Which of 12 crystals of two elements has a Fermi velocity of 4.26 ×10⁵ m/s, within 0.20 ×10⁵ m/s? We calculate the Fermi velocity one candidate at a time with revPBE in GPAW. Geometries were taken from an earlier relaxation with r2SCAN.

Known values of the mean atomic mass for the candidates:

| candidate | mean atomic mass (u) |
|---|---|
| NaS (CsCl type) | 27.52 |
| TiMo (CsCl type) | 71.91 |
| TiMo (Cmme) | 71.91 |
| PdBi (NiAs type) | 157.70 |
| Ca2N (R-3m) | 31.39 |
| Ta3Ga (Cmmm) | 153.14 |
| PdBi (CsCl type) | 157.70 |
| Ti3Ga (P4/mmm) | 53.33 |
| WMo (Cmme) | 139.90 |
| GaMo3 (Cmmm) | 89.39 |
| V3Ga (Cmmm) | 55.64 |
| Sr2N (R-3m) | 63.08 |

For crystals of two elements, those with a higher mean atomic mass mostly have a higher Fermi velocity. We use this to choose the next candidate.

First candidate: WMo, with 7.21 ×10⁵ m/s.

This is too high, so we pick a crystal with a lower mean atomic mass: TiMo (CsCl type), at 71.91 u. It gives 4.10 ×10⁵ m/s.

This crystal is the one we were looking for.